Finding the biaxial strain in the (001) plane that gives Ti2Mo2Si3Ge (Pm) a chosen strain normal to the plane

At which biaxial strain in the (001) plane does the strain normal to the plane of Ti2Mo2Si3Ge (Pm) reach -0.96 %, within 0.10 %? PBEsol calculations in VASP 6.6.1 answer this. Runs are possible at -1, -0.5, +0.5 and +1 %, and at no other setting.

The first run, at +0.5 %, gives -0.50 %.
The current result is too high. We use the fact that a crystal that is stretched in a plane usually gets thinner across it and choose +1 % as the next setting. This run gives -1.01 %.
This matches the target -0.96 % within the tolerance, so no further run is needed. The search uses two runs.
Interpolating between the runs, exactly -0.96 % would occur at about +0.951 %.